The question addressed here was at which biaxial strain in the (11-20) plane the mean nearest-neighbour distance of GaInAs2 (P3m1) would equal 2.4988 Å to within 0.0010 Å. It was answered with PBEsol calculations in GPAW 26.7.0. The grid of settings comprised -0.75, 0, +0.75 and +1.5 % only.

The search began at 0 %, where the value was 2.5094 Å. The run so far had given a value that was too high. The next setting, -0.75 %, was taken on the side indicated because stretching a crystal usually moves its atoms apart. It yielded 2.4987 Å. This was within the tolerance, and the search ended.